Crystals that contain sulfur screened by minimum direct gap

The aim was to find which of 8 crystals that contain sulfur had a minimum direct gap of 2.38 eV, within 0.06 eV. The minimum direct gap was calculated with PBE0@PBE in GPAW, one candidate at a time. Structural relaxation had been carried out earlier with a different method, PBEsol. The table below gave the known mean atomic mass of each candidate.

| candidate | structure | mean atomic mass (u) |
|---|---|---|
| Mg2ZnHgS4 | Cm | 55 |
| La8Se3S3N4 | Pm | 83 |
| Li4SiCS6 | C2 | 22 |
| GaInTeS | Pmn2_1 | 86 |
| MgAl2S4 | spinel | 30 |
| K2Hg3Si2S8 | C2 | 66 |
| InS | Pnnm | 73 |
| Li2LaBiS4 | C2/m | 61 |

In earlier results for crystals that contain sulfur, those with a higher mean atomic mass had mostly shown a smaller minimum direct gap. The candidates were selected on this basis.

The first candidate was MgAl2S4, with a minimum direct gap of 4.22 eV. This was too high, so a crystal with a higher mean atomic mass came next: GaInTeS, with 86 u. It gave 2.19 eV. From the last two results, a straight line gave a mean atomic mass of roughly 81 u for the target. La8Se3S3N4, with 83 u, was nearest among those left and gave 3.12 eV. After three runs, the search was closed with no crystal found. The guiding rule and the earlier results placed the mean atomic mass of the wanted crystal between 83 u and 86 u. No candidate left to try lay in this interval. The nearest value obtained was 2.19 eV, for GaInTeS.